Our task is to find the pressure at which W3MoO12 (I4mm) has a lattice parameter a of 7.4841 Å, within 0.0040 Å. Calculations with r2SCAN, run in VASP, will answer it. Only the settings 0, 2, 4 and 6 GPa are open to calculation, and no values in between can be tried.

Our first calculation is made at 4 GPa. It gives 7.4762 Å. So far the value is too low. Physics gives a clear hint here: pressure usually shortens the lattice parameters. Following that hint, we move to 0 GPa and obtain 7.5108 Å. The target is caught between 0 GPa and 4 GPa. A run at 2 GPa, in between, gives 7.4940 Å. The target of 7.4841 Å lies between the results for 2 GPa and 4 GPa, two neighbouring settings, but neither result is within the tolerance. The closer of the two is 4 GPa, with 7.4762 Å. A straight line between the two results reaches the target at about 3.1 GPa.